### Setting pressure to obtain a target electronic permittivity for YAgO2 (P6_3/mmc)

The aim was to find the pressure at which the electronic permittivity of YAgO2 (P6_3/mmc) reached 5.23, within 0.02. Calculations with PBEsol in the unnamed code were used to answer this. Only the settings 0, 4, 8, 12 and 16 GPa were available for the runs.

The first run, at 0 GPa, gave 5.14. The first run sat at one end of the range of settings and fell short of the target. With settings left on one side only, 4 GPa was chosen next. It gave 5.23. This value was accepted as within the tolerance, which ended the search.